Minimum direct gap of MoO3 (P2_1/m) as a function of strain along [100] under uniaxial stress

For MoO3 (P2_1/m), the strain along [100] under uniaxial stress is sought at which the minimum direct gap equals 2.9 eV to within 0.1 eV. The runs are done with r2SCAN+rVV10 in VASP 6.6.1. The available settings are limited to -3, -1.5, 0, +1.5 and +3 %.

The search starts at 0 %, which gives 3.1 eV.

With the result too high and only one run so far, a second is made at -3 %: 2.5 eV.

A straight line through the last two runs reaches the target at about -1.0 %. The nearest available setting, -1.5 %, gives 2.9 eV.

This meets the target of 2.9 eV within the tolerance, and the search stops after three runs.